The aim of this search is to find the pressure at which the minimum direct gap of Ti2O3 (R-3m) reaches 0.58 eV, within 0.01 eV. The question is answered with PBE calculations in VASP 6.6.1. It should be kept in mind that the runs are restricted to the settings 0, 1.5, 3 and 6 GPa.

Starting at 0 GPa, the calculation returns 0.62 eV. The search began at one of the two extreme settings, and the value obtained there was too high. This leaves only the settings on a single side as options, and 1.5 GPa was run next. It gave 0.60 eV. A linear estimate from the last two points puts the target at roughly 3.0 GPa. The next run is therefore made at 3 GPa, the nearest available setting, and gives 0.58 eV. This is close enough to the target to end the search, which took three runs in total.